Exercise: adjusting the pressure to set the density of Hf2Ti3SiCN3 (Imm2)

At what pressure does the density of Hf2Ti3SiCN3 (Imm2) reach 7.83 g/cm³, to within 0.02 g/cm³? We answer this with calculations using PBE in CP2K. The set of available settings is limited to 0, 1.5, 3, 4.5 and 6 GPa.

A first run at 0 GPa yields 7.51 g/cm³. At this stage the value is too low. We know that pressure raises the density, so we move to 3 GPa and obtain 7.67 g/cm³. A straight line through the last two runs reaches the target at about 6.0 GPa. The nearest available setting is 6 GPa, which gives 7.82 g/cm³. This is within the tolerance, so the search stops here.